Among 9 crystals of space group P3m1, a crystal with a minimum direct gap of 1.52 eV within 0.20 eV is sought. The minimum direct gap is calculated for one candidate at a time, with PBE in VASP. The geometries used here were obtained from an earlier relaxation with PBEsol.

Each candidate is listed below with its known mean atomic mass.

```
candidate   mean atomic mass (u)
GaAlN2                        31
ScGaN2                        36
Zn2CdHgTe4                   119
Mg3Zn2CdO6                    34
HfSi3O8                       33
TiSi3O8                       22
BaAlSiH                       48
ZrSi3O8                       25
Zn2TeS                        73
```

Among crystals of space group P3m1, a higher mean atomic mass has mostly gone with a smaller minimum direct gap in earlier results. The choice of candidate is guided by this.

The search starts with HfSi3O8, which gives 4.52 eV. With the result too high, Zn2TeS is calculated next, as its mean atomic mass of 73 u is higher. The value obtained is 0.34 eV. With the result too low, BaAlSiH is calculated next, as its mean atomic mass of 48 u is lower. The value obtained is 1.22 eV. From a straight line through the two most recent points, a mean atomic mass of about 39 u is expected to meet the target. Among those left, ScGaN2 (36 u) is nearest, and its result is 2.47 eV. In total, four runs were made. According to the results and the rule of the search, the mean atomic mass of the wanted crystal should lie between 36 u and 48 u. Since no untried candidate has a value in that range, the search is stopped. The nearest result was that of BaAlSiH, 1.22 eV.